### Finding the strain along [010] under uniaxial stress that gives Si3Ge5Sn2 (Imm2) its target volume per atom

We want the strain along [010] under uniaxial stress at which the volume per atom of Si3Ge5Sn2 (Imm2) comes to 24.720 Å³, give or take 0.020 Å³. Calculations with SevenNet-0 in SevenNet should tell us. The choice is restricted to the settings we can actually run, which are -1.5, 0, +1.5 and +3 %.

We start at -1.5 % and get 24.520 Å³. So far the result is too low. We know that stretching a crystal usually gives it more volume, so that points to +1.5 % as the next setting. It gives 24.723 Å³. Close enough to the target of 24.720 Å³, so we are done after two runs.